**Selecting among crystals of space group Pm by formation energy**

Which of 14 crystals of space group Pm has a formation energy of -2.32 eV/atom, within 0.09 eV/atom? To answer this, the formation energy is calculated for one candidate at a time with PBE in Quantum ESPRESSO 7.5. Known values of mean atomic mass for the candidates are as follows.

\begin{tabular}{lr}
\hline
candidate & mean atomic mass (u) \\
\hline
Hg4Te2SeS & 146.1 \\
Nb3S2O2 & 53.5 \\
CoPt3Si2Ge2 & 105.7 \\
ZrTi2Pb3O9 & 63.5 \\
Ta2PtWSi3Ge & 112.2 \\
Fe3Ni5PdPt3 & 96.1 \\
NbV2MoO8 & 34.9 \\
La2LuYO6 & 63.8 \\
Ag3Au2PdSn2 & 132.7 \\
TiSnPb2O6 & 67.7 \\
Ni3PtSiGe3 & 77.1 \\
Si2Ge3PbN8 & 42.4 \\
Hf4TeS3O20 & 44.9 \\
SiGe5Sb8 & 97.5 \\
\hline
\end{tabular}

In earlier results for crystals of space group Pm, a higher formation energy was mostly found where the mean atomic mass was higher. This relation, limited to crystals of space group Pm, is used to select candidates.

The search starts with Ni3PtSiGe3, which gives -0.39 eV/atom.

This is too high, so the next candidate has a lower mean atomic mass: NbV2MoO8, with 34.9 u. It gives -2.29 eV/atom.

The search therefore ends here, after two runs, with this crystal as the answer.